For BaSe (rock salt), the biaxial strain in the (001) plane is sought at which the minimum direct gap equals 1.942 eV to within 0.005 eV. The calculations use PBEsol in GPAW 26.7.0. Runs can be carried out at the following settings only: -1.5, -0.75, 0, +0.75 and +1.5 %.

The search begins at +1.5 %, with a result of 2.003 eV.

Since the first run was made at an extreme setting and returned a value that was too high, the search can continue in one direction only. The next run used +0.75 % and gave 1.994 eV.

The last step did not go far enough. Continuing to 0 % gives 1.984 eV.

The change was in the right direction but too small. A run further on, at -1.5 %, gives 1.895 eV.

From a straight line through the last two points, about -0.71 % is expected to meet the target. The nearest setting is -0.75 %, and it gives 1.941 eV.

This agrees with the target of 1.942 eV within the tolerance. The search stops.

The table below records each run in the order performed.

| strain (%) | minimum direct gap (eV) |
|---|---|
| 1.5 | 2.003 |
| 0.75 | 1.994 |
| 0 | 1.984 |
| -1.5 | 1.895 |
| -0.75 | 1.941 |